For PbS (rock salt), the pressure is to be found at which the melting point comes to 1522.43 K, with a tolerance of 20.00 K. The runs are done with r2SCAN in VASP 6.6.1. Melting was simulated with a machine-learned potential, and the result corrected to r2SCAN. The runs are restricted to 0, 1.5, 3 and 6 GPa.

At 0 GPa, a value of 1313.49 K is found in the first run.

Too low a value was returned by the first run, made at an extreme setting. This left settings on a single side, of which 1.5 GPa was taken next. It gave 1521.06 K.

The result lies close enough to the target, and no further runs are needed. In total, two runs were made.